## A worked example: the mean nearest-neighbour distance of Bi3Sb2Te5 (R-3m) as a function of the pressure

In this example, the question is at which pressure the mean nearest-neighbour distance of Bi3Sb2Te5 (R-3m) reaches 3.1167 Å, within 0.0040 Å. To answer it, we run calculations with PET-OMat-S in UPET. Before you choose, check which settings are available. The calculations exist only for 0, 1.5, 3, 4.5 and 6 GPa.

As a first run, we take 0 GPa. This gives 3.2004 Å. So far the value is too high. Since pressure usually brings the atoms closer together, the next setting should lie on the side this points to, so we try 1.5 GPa. It gives 3.1772 Å. From the last two runs, a linear estimate puts the target at roughly 5.4 GPa. We take 6 GPa, the nearest available setting, and obtain 3.1180 Å. Since this lies within the tolerance, no further runs are needed.